It was to be determined at which thickness of a film with (001) faces the minimum direct gap of MgO (rock salt) comes to 4.257 eV within 0.010 eV. Calculations were performed with VASP at the r2SCAN level. Prior to these calculations, the structures were relaxed with PBE. For this search, computations are limited to the settings 4.2, 8.5, 12.7 and 17 Å.

A first calculation was made at 12.7 Å, yielding 4.237 eV.
With the value below the target and only one run available, a second point was required. At 8.5 Å, 4.158 eV was obtained.
The last step went in the wrong direction. The next run was therefore made on the other side, at 17 Å, and gave 4.262 eV.
This lies within the tolerance, and the search is ended.